We search 13 crystals that contain oxygen for one with a minimum direct gap of 5.193 eV, within 0.100 eV. One candidate at a time is calculated with HSE06@PBE in GPAW. All structures had first been relaxed with r2SCAN. The properties were then calculated with another method.

We already know the mean atomic mass of each candidate. These values are listed here.

| candidate | structure | mean atomic mass (u) |
|---|---|---|
| Zr2NbAlO8 | I-4 | 36 |
| Mg2SiO4 | P-3m1 | 20 |
| NaSrCO3F | P-6m2 | 27 |
| HfSi3O8 | C2/m | 33 |
| LuGaO3 | C2/m | 59 |
| SnPbO3 | P4mm | 75 |
| KBiO2 | R-3m | 70 |
| WO3 | Pbca | 58 |
| Ba2WPbO6 | I4/m | 76 |
| K4Br2O | I4/mmm | 47 |
| LuZrNO2 | Pmma | 62 |
| Ba2Bi2O5 | P2_1/c | 86 |
| Ba2ZrSnO6 | P4/mmm | 58 |

Earlier results for crystals that contain oxygen show that those with a higher mean atomic mass mostly have a smaller minimum direct gap. This rule guides the choice of the next candidate.

We start with Ba2Bi2O5, which gives 3.011 eV. Too low. Following the rule of thumb, we pick Ba2ZrSnO6, with a lower mean atomic mass of 58 u. The result is 4.276 eV. From the last two results, a straight line points to a mean atomic mass near 38 u. Zr2NbAlO8 is nearest among those left, with 36 u, and gives 5.194 eV. The value is within the tolerance. This crystal is therefore the one sought, and the search ends after three runs.